The question was which of 11 crystals that contain lithium came to a density of 4.59 g/cm³, within 0.09 g/cm³. Candidates were calculated one after the other with PBE+D3(BJ) in CP2K 2026.2.

The mean atomic mass of each candidate was already known:

| candidate | mean atomic mass (u) |
|---|---|
| Li2GePbTe4 (I-4) | 100.5 |
| Li3Ag (I4/mmm) | 32.2 |
| Li2GePbS4 (I-4) | 52.7 |
| LiInSe2 (I-42d) | 69.9 |
| Li2GePbSe4 (I-4) | 76.2 |
| Li2MgGeO4 (C2/m) | 21.9 |
| LiAlTe2 (I-42d) | 72.3 |
| NaLi7O4 (P-43m) | 11.3 |
| LiCuSb (P6_3mc) | 64.1 |
| Li2Al3Ga (Pmmm) | 27.4 |
| Li2GeO3 (Cmc2_1) | 22.4 |

Among crystals that contain lithium, a higher mean atomic mass had mostly gone with a higher density in earlier results. The search was steered by this.

First candidate: Li2GePbS4. Its density came out as 3.73 g/cm³. Result too low. Moved to a higher mean atomic mass with Li2GePbSe4 (76.2 u): 4.64 g/cm³. The value fell within the tolerance, so the search ended with this crystal.